## Finding the biaxial strain in the (001) plane that gives HfVCoSi2 (I-4m2) the right density of states at the Fermi level

At what biaxial strain in the (001) plane does HfVCoSi2 (I-4m2) arrive at a density of states at the Fermi level of 0.73 states/eV per atom, give or take 0.01 states/eV per atom? The search below answers this with PBEsol calculations in VASP. Because runs can only be performed at -1, -0.5, 0, +0.5 and +1 %, the question comes down to choosing among these settings.

The first run, at 0 %, gives 0.62 states/eV per atom. Since the value is too low and the direction is not yet known, a second run is made at +0.5 %. It yields 0.66 states/eV per atom. On a linear estimate, the target lies at about +1.37 %. The nearest setting that can be used is +1 %, and it gives 0.73 states/eV per atom. With that, the target of 0.73 states/eV per atom is met within the tolerance, and three runs turned out to be enough.